Which of 9 crystals of three elements has a minimum direct gap of 2.227 eV, within 0.090 eV? We calculated the minimum direct gap with r2SCAN in the unnamed plane-wave code, one candidate at a time.

The candidates and their previously known mean atomic mass are as follows.

| candidate | mean atomic mass (u) |
|---|---|
| Sr3BiP (P-6m2) | 101 |
| GaInP2 (P-4m2) | 62 |
| LaRhO3 (Pnma) | 58 |
| SrMg2As2 (P-3m1) | 57 |
| CrPb2O5 (C2/m) | 68 |
| PbZrO3 (P4mm) | 69 |
| Ga2InP3 (Imm2) | 58 |
| ZnCd3Te4 (P3m1) | 114 |
| MgSiN2 (Pna2_1) | 20 |

Earlier results for crystals of three elements show that those with a higher mean atomic mass mostly have a smaller minimum direct gap. This trend was used to guide the choice among the candidates.

The first candidate, ZnCd3Te4, gives a minimum direct gap of 1.178 eV.

With the value below the target, the search moved to Sr3BiP, a crystal with a lower mean atomic mass (101 u), which gives 0.494 eV.

The result for Sr3BiP runs counter to the rule of thumb, and the mean atomic mass therefore cannot be the only consideration. With the value below the target, the search moved to CrPb2O5, a crystal with a lower mean atomic mass (68 u), which gives 2.171 eV.

This agrees with the target of 2.227 eV within the tolerance, so this crystal is the one sought, identified after three runs.